Among 12 crystals that contain sulfur I want to find one with an effective hole mass of 0.503 mₑ, within 0.009 mₑ. The effective hole mass is computed with PBE+D3 in SIESTA 5.4.2 for one candidate after another. The crystal structures had been relaxed beforehand with a different method, PBEsol. I start from the minimum direct gap of the candidates, which is known from earlier calculations:

```
candidate   structure  minimum direct gap (eV)
MgZn3HgS5         R3m                      1.2
LiCuS        P4_2/mmc                      0.7
MgHg4S5         I-4m2                      0.3
MgHg2PbS4        P3m1                      0.8
NaBS2          P2_1/c                      2.1
Zn4TeSeS2        P3m1                      0.7
MgZn4S5           R3m                      2.6
Mg2Cd2HgS5        R3m                      1.2
MgZnHg2S4        P3m1                      0.5
Zn5SeS4           R3m                      2.0
ZnHgSnS4          I-4                      1.5
MgCd4Se4S        Imm2                      1.1
```

I rely on a pattern seen earlier for crystals that contain sulfur: those with a larger minimum direct gap mostly show a larger effective hole mass. For ZnHgSnS4, the first candidate, I find 0.388 mₑ. The result is too low. The next candidate should have a larger minimum direct gap, so I take Zn5SeS4, with 2.0 eV, and obtain 0.423 mₑ. The value falls short, so I look for a larger minimum direct gap and pick MgZn4S5, at 2.6 eV. Its result is 0.500 mₑ. This is close enough to the target of 0.503 mₑ, so I stop here with this crystal after three runs.